For FeCo6Pt (P4/mmm), the biaxial strain in the (110) plane is varied until the mean nearest-neighbour distance lies within 0.002 Å of 2.461 Å. The mean nearest-neighbour distance at each setting is calculated with PBEsol in VASP 6.6.1. Runs are available only at -1.5, -0.75, 0, +0.75 and +1.5 %.

A first calculation at 0 % yields 2.476 Å. Because stretching a crystal usually moves its atoms apart, a value that is too high calls for a move toward -1.5 %. That run gives 2.449 Å. A straight line through the last two runs reaches the target at about -0.83 %. The nearest available setting, -0.75 %, gives 2.462 Å. This is within the tolerance, and the search ends.